# Reaching a set volume per atom in ZrHfTiTe6 (P3m1) by varying the biaxial strain in the (0001) plane

The question is which biaxial strain in the (0001) plane gives ZrHfTiTe6 (P3m1) a volume per atom of 26.98 Å³, to within 0.06 Å³. I answered it with PBE+D3(BJ) calculations in VASP. Runs are only available at -1.5, -0.75, 0, +0.75 and +1.5 %.

I started at +0.75 % and got 27.56 Å³. Stretching a crystal usually gives it more volume. With the current value too high, that points to -0.75 %, and the run there gives 26.96 Å³. That is within the tolerance, so the search stops here.